The aim was to find which of 9 crystals that contain cadmium has a volume per atom of 13.047 Å³ to within 0.900 Å³. Candidates were calculated one after another with SevenNet at the SevenNet-0 level. The table below summarizes the mean atomic mass of the candidates, which was known prior to the search.

```
candidate     structure  mean atomic mass (u)
CdCu2SnTe4        I-42m                   109
CaCd2As2          P-3m1                    83
Mg3ZnCdO5          P2/m                    33
Ba4MgCdSn2         R-3m                   115
Mg2Cd2SiSnO8       Imm2                    39
Mg2ZnCdTe4         P3m1                    92
Cd2SeS           Pmc2_1                    84
Cd7HgSe8             Cm                   101
CdPb5S6            C2/m                   112
```

For crystals that contain cadmium, earlier results indicate that the volume per atom is mostly larger when the mean atomic mass is higher. This relation was applied in selecting the candidates.

1. Initially, CdPb5S6 was calculated, and its volume per atom was found to be 26.093 Å³.
2. This result is too high, so a crystal with a lower mean atomic mass was chosen next: CaCd2As2, whose mean atomic mass is 83 u. It gave 25.012 Å³.
3. The result lay above the target. Accordingly, a candidate with a lower mean atomic mass was selected, namely Mg2Cd2SiSnO8 (39 u), which gave 12.111 Å³.

The search was ended without a match after three runs. From the results obtained and the rule used to guide the search, the wanted crystal would be expected to have a mean atomic mass between 39 u and 83 u, but none of the untried candidates falls within this interval. The closest value was found for Mg2Cd2SiSnO8, at 12.111 Å³.